At which biaxial strain in the (001) plane does the maximum zone-centre phonon frequency without LO shift of MgZnO2 (Cmmm) come to 571.3 cm⁻¹, within 0.3 cm⁻¹? This is found out here by a series of calculations with PBE, carried out in VASP. It should be kept in mind that runs are possible at -1.6, -0.8, 0, +0.8 and +1.6 % and at no other settings.

At -1.6 %, the first run gives 586.5 cm⁻¹. A value that is too high was found at the first setting, which lies at the edge of the available range. All remaining candidates are on one side of it. -0.8 % is therefore chosen, and the result is 577.3 cm⁻¹. The next setting is found with a straight line through the last two runs, which meets the target at about -0.28 %. At 0 %, the nearest setting available, a value of 571.4 cm⁻¹ is obtained. This is within the tolerance, so the search is complete.